Target: a Fermi velocity of 6.332 ×10⁵ m/s for MoC (WC type), within 0.006 ×10⁵ m/s. Setting varied: strain along [1-100] under uniaxial stress. Method: HSE06 in the unnamed code. Before these calculations, all structures had been relaxed with r2SCAN. The data set covers -2, -1, 0, +1 and +2 % and no other settings.

Run 1 is at 0 %. The result is 6.278 ×10⁵ m/s. This is below the target, and the direction is not yet known. The next run is at -2 % and gives 6.330 ×10⁵ m/s. This is within the tolerance. The search ends here.